## Progress on a search of crystals of space group P6_222 by minimum direct gap

We are looking for a crystal among 8 crystals of space group P6_222 whose minimum direct gap is 8.69 eV, to within 0.20 eV. Each candidate is calculated with HSE06@PBE in GPAW, one after the other. The crystal structures were relaxed beforehand with r2SCAN, a different method from the one used for these values.

The candidates and their known mean atomic mass are listed in the table.

| candidate | mean atomic mass (u) |
|---|---|
| CO2 | 14.67 |
| GeO2 | 34.88 |
| BeF2 | 15.67 |
| CdF2 | 50.14 |
| SiS2 | 30.74 |
| SiSe2 | 62.01 |
| SnO2 | 50.24 |
| SiO2 | 20.03 |

Earlier results for crystals of space group P6_222 show that those with a higher mean atomic mass mostly have a smaller minimum direct gap. We use this to guide the choice of candidates.

A first run for CdF2 yields 5.79 eV. That is too low, so the next candidate should have a lower mean atomic mass. We chose GeO2, whose mean atomic mass is 34.88 u, and it gives 5.25 eV. This is a step away from the target. GeO2 does not follow the rule of thumb, so the mean atomic mass cannot be the whole story. Since the value is too low, we picked CO2, which has a lower mean atomic mass of 14.67 u. The result is 8.80 eV. The result lies close enough to 8.69 eV, which makes this crystal the one we wanted. The search ended after three runs.